On the dependence of the mean nearest-neighbour distance of SiS2 (single layer) on share of S replaced by Se

The question taken up next concerns SiS2 (single layer): which share of S replaced by Se gives it a mean nearest-neighbour distance of 2.1508 Å, to within 0.0050 Å? It is settled by calculations with PET-OMAD-S in UPET 0.3.1. Calculations are available at 0, 12.5, 50, 75 and 100 % and at no other settings.

Starting at 50 % gives a value of 2.1875 Å. This is too high. Since a single run does not show in which direction to move, a second run is made at 12.5 %. It gives 2.1489 Å. That is close enough to the target of 2.1508 Å, so no further run is needed. Between the calculated points, interpolation gives about 14.3 % as the setting for exactly 2.1508 Å.